The search covered 11 crystals that contain arsenic, and the aim was a lattice thermal conductivity at 300 K of 12.7 W/(m K), within 0.8 W/(m K). The lattice thermal conductivity at 300 K was obtained for each candidate in turn with PET-OMat-S in UPET 0.3.1.

The table below lists the Debye temperature of the candidates, taken from earlier calculations.

| candidate | structure | elastic Debye temperature (K) |
|---|---|---|
| In7As6P | R3m | 243 |
| Ga2InSbAs2 | P3m1 | 240 |
| AlGa2SbAs2 | I-4m2 | 300 |
| GaIn2As3 | I-4m2 | 251 |
| Al5SbAs3P | R3m | 372 |
| In3AsP2 | P-4m2 | 270 |
| In4SbAs2P | R3m | 221 |
| Al2InAs3 | P3m1 | 315 |
| Al2InAsP2 | I-4m2 | 377 |
| Ga7Sb2As2P3 | R3m | 313 |
| AlIn2As2P | Cm | 290 |

Earlier results for crystals that contain arsenic had shown that those with a higher Debye temperature mostly had a higher lattice thermal conductivity at 300 K, and this guided the choice.

1. The search began with Al2InAs3, which gave 19.6 W/(m K).
2. This was too high, so a crystal with a lower Debye temperature was taken next: In3AsP2, whose Debye temperature was 270 K. It gave 27.9 W/(m K).
3. Contrary to the rule of thumb, In3AsP2 gave a value further from the target. The Debye temperature was thus not the only factor, and the search continued. Since the result was too high, the search moved to Ga2InSbAs2, a crystal with a lower Debye temperature of 240 K. Its value was 4.9 W/(m K).
4. By a linear estimate through the last two results, the target lay at a Debye temperature of about 250 K. Of those not yet calculated, GaIn2As3, at 251 K, came closest. It gave 13.3 W/(m K).

This result met the target of 12.7 W/(m K) within the tolerance, so the crystal sought had been identified after four runs.